Among 10 crystals that contain arsenic, I'm looking for one whose shear modulus comes to 35.78 GPa, within 1.00 GPa. Method: PET-OMat-S in UPET, one candidate per run. We already have the mean nearest-neighbour distance for all candidates from earlier calculations:

```
candidate           mean nearest-neighbour distance (Å)
LaInAs (I4_1md)                                   2.936
Al2Ga3Sb2As3 (R3m)                                2.529
Al2CuAsTe2 (I-4m2)                                2.542
Ga2BSbAs2 (Cm)                                    2.282
Al6AsP2N3 (P31m)                                  2.046
Al5Sb3AsP (Cm)                                    2.516
Cr2AsP (P-6m2)                                    2.446
BAsO4 (I-4)                                       1.521
Al3SbAsP (C222_1)                                 2.471
Ga4Sb3As (P-43m)                                  2.596
```

Guide for the choice: in earlier results for crystals that contain arsenic, those with a larger mean nearest-neighbour distance mostly have a lower shear modulus.

Candidate 1 is Cr2AsP, with a shear modulus of 53.39 GPa.

Too high. Going to a larger mean nearest-neighbour distance, I picked LaInAs (2.936 Å), which gives 20.91 GPa.

A straight line through the last two results puts the target at a mean nearest-neighbour distance of about 2.712 Å. Among the remaining candidates, Ga4Sb3As comes nearest, at 2.596 Å. It gives 29.91 GPa.

The result is below the target, so the next candidate should have a smaller mean nearest-neighbour distance. Al3SbAsP has 2.471 Å and comes out at 35.72 GPa.

This crystal fits the target of 35.78 GPa. The search ends here.